The aim is to find the biaxial strain in the (001) plane at which ZnO (zinc blende) has a minimum direct gap of 1.689 eV, within 0.006 eV. The minimum direct gap is calculated with G0W0@PBE in VASP. Structural relaxation was done in advance, with PBEsol. Only the settings 0, +0.75, +1.5 and +2.25 % are accessible to the calculations.

Run 1 is made at 0 %. Result: 1.813 eV.

The first run used the outermost setting and gave a value that is too high. Only settings on one side remain, so the next run uses +1.5 %. It gives 1.725 eV.

The last two runs define a straight line that meets the target at about +2.11 %. At +2.25 %, the nearest setting available, the result is 1.685 eV.

The value is within the tolerance. The search ends.